## Finding the pressure that gives W (bcc) a chosen density

Using r2SCAN in the unnamed plane-wave code, we look for the pressure that brings the density of W (bcc) to 19.17 g/cm³, within 0.04 g/cm³. Calculations are available at 0, 4, 8, 12 and 16 GPa and at no other settings.

As a starting point, we take 16 GPa. The result is 20.08 g/cm³.

To correct a value that is too high, we use the fact that pressure raises the density. This leads to 8 GPa, and the run gives 19.64 g/cm³.

A straight line through the last two runs reaches the target at about −0.5 GPa. The nearest available setting is 0 GPa, which gives 19.18 g/cm³.

With this result close enough to 19.17 g/cm³, the search ends after three runs.

The following table shows each of the runs described above, in chronological order.

| pressure (GPa) | density (g/cm³) |
|---|---|
| 16 | 20.08 |
| 8 | 19.64 |
| 0 | 19.18 |